### Which of the copper-doped crystals has the wanted substitution energy

We search among 8 copper-doped crystals for one with a substitution energy of 1.36 eV within 0.04 eV, computing one candidate after the other with r2SCAN+SOC in the unnamed code.

For each candidate, the table gives the change in volume per atom known from earlier calculations.

| candidate | crystal structure | defect | change in volume (%) |
|---|---|---|---|
| AlPt | P2_13 | Cu-doped, cell of 32 atoms | −0.381 |
| Ta2Si | I4/mcm | Cu-doped, cell of 24 atoms | −0.085 |
| Nb3Au2 | I4/mmm | Cu-doped, cell of 25 atoms | −1.095 |
| AlRu | CsCl type | Cu-doped, cell of 32 atoms | −0.313 |
| PtMo3 | Pm-3n | Cu-doped, cell of 32 atoms | −0.683 |
| Ag2S3 | Fdd2 | Cu-doped, cell of 30 atoms | −6.133 |
| Ag | P6_3/mmc | Cu-doped, cell of 36 atoms | −0.870 |
| Ba3Al3Ga2 | P6_3/mmc | Cu-doped, cell of 32 atoms | −0.376 |

We let earlier results guide the choice: for copper-doped crystals, the substitution energy is mostly higher where the change in volume per atom is larger.

1. The search begins with Cu-doped Nb3Au2 and obtains 0.53 eV.
2. The result falls short of the target. Next comes Cu-doped Ta2Si, whose change in volume per atom is larger at −0.085 %, and it yields 1.36 eV.

Cu-doped Ta2Si yields 1.36 eV and meets the target. The search takes two runs.